Finding the biaxial strain in the (001) plane that gives ZrTiO4 (I-4m2) a target volume per atom

We determine the biaxial strain in the (001) plane at which ZrTiO4 (I-4m2) has a volume per atom of 12.714 Å³. The tolerance is 0.010 Å³. Calculations use PBEsol as implemented in SIESTA 5.4.2. Calculations are available only at -1.6, -0.8, 0, +0.8 and +1.6 %.

We begin with 0 %, which gives 12.786 Å³.

The result to date is too high. The next step follows from the fact that stretching a crystal usually gives it more volume. Setting −1.6 % gives 12.663 Å³.

A linear estimate places the target near −0.94 %. The closest available setting is −0.8 %. The run gives 12.714 Å³.

It matches 12.714 Å³ within the tolerance. The search ends after three runs.